For NbW2Mo (Pm), we look for the pressure that gives a density of 14.15 g/cm³ within 0.02 g/cm³. The density is calculated with PBE, using CP2K 2026.2. For this question, the set of allowed settings is fixed: 0, 2, 4 and 6 GPa.

The first run, at 0 GPa, gives 14.03 g/cm³.

The next run uses 2 GPa and gives 14.14 g/cm³. This choice follows from two facts: the value so far is too low, and pressure raises the density.

This lies within the tolerance around the target, and the search is complete after two runs.